Screening of crystals that contain magnesium for a target minimum direct gap

Using VASP 6.6.1 and PBEsol, the minimum direct gap of 10 crystals that contain magnesium is calculated one candidate at a time until a value of 3.23 eV within 0.10 eV is found. The table below lists the volume per atom of each candidate, taken from earlier calculations.

| candidate | structure | volume per atom (Å³) |
|---|---|---|
| MgTi2ZnO6 | C2/c | 12.2 |
| Mg2OsH6 | Fm-3m | 8.0 |
| Mg4GaCuO6 | P2/m | 9.6 |
| Mg3ZnSi4As8 | P1 | 23.0 |
| Mg3ZnSi2O8 | Pmc2_1 | 10.4 |
| Mg3Zn2Se5 | Immm | 19.5 |
| Mg3CdO4 | Pm-3m | 10.6 |
| Mg2HfTiO6 | Pmm2 | 12.9 |
| MgCdO2 | R3m | 14.0 |
| Mg4HfN4 | P-43m | 13.0 |

Earlier results for crystals that contain magnesium show that those with a larger volume per atom mostly have a smaller minimum direct gap. For crystals that contain magnesium, this is used to guide the choice.

Calculation of the first candidate, Mg3ZnSi4As8, yields 1.05 eV. As the last value lies below the target, MgCdO2, with a smaller volume per atom of 14.0 Å³, follows. It yields 0.70 eV. The value obtained for MgCdO2 moved in the wrong direction, so the volume per atom alone does not decide the outcome. Further candidates are calculated. With the result too low, Mg4GaCuO6 is calculated next, as its volume per atom of 9.6 Å³ is smaller. The value obtained is 0.85 eV. A smaller volume per atom is sought because the last value is too low. The candidate Mg2OsH6 (8.0 Å³) is taken and gives 3.24 eV. This crystal is therefore the one sought, and the search ends after four runs.